**Finding the biaxial strain in the (0001) plane that gives B6O (R-3m) a chosen volume per atom**

Using PET-OMAD-S in UPET, we look for the biaxial strain in the (0001) plane at which B6O (R-3m) has a volume per atom of 7.14 Å³, give or take 0.02 Å³. Runs are limited to -3, -2, -1 and 0 %, and no other setting can be chosen.

We start at 0 % and obtain 7.28 Å³. The current value is too high. Since stretching a crystal usually gives it more volume, the next setting has to lie on the side that corrects this, which is -1 %. It gives 7.15 Å³. The result is within the tolerance, which ends the search.